**The biaxial strain in the (110) plane at which SrF2 (fluorite) attains a prescribed density**

We search for the biaxial strain in the (110) plane that gives SrF2 (fluorite) a density of 4.296 g/cm³ within 0.008 g/cm³. The density is calculated with PET-OMAD-S in UPET. Only the settings -1.5, -0.75, 0, +0.75 and +1.5 % are available for calculation.

At 0 %, the first run yields 4.373 g/cm³.

The search has so far given a value that is too high. We used the fact that stretching a crystal usually lowers its density to choose the next setting. That setting is +1.5 %. The result is 4.297 g/cm³.

The deviation from 4.296 g/cm³ is within the tolerance. In total, the search took two runs.